We want to find the pressure at which AlBP2 (P-4m2) has a change in volume per atom of -3.9 %, within 0.4 %. The runs are done with PBE+D3(BJ) in CP2K 2026.2. Keep in mind that calculations are available only at 5, 10, 15 and 20 GPa, so the answer has to be one of these settings.

A first run at 10 GPa gives -7.3 %. Too low. To learn which direction helps, we make a second run at 20 GPa and obtain -12.6 %. A straight line through the last two runs reaches the target at about 3.6 GPa. The nearest available setting is 5 GPa, which gives -3.9 %. The target is met within the tolerance, and the search is complete.

Below, the runs described above are listed in the order in which they were carried out.

```
pressure (GPa)	change in volume (%)
10	-7.3
20	-12.6
5	-3.9
```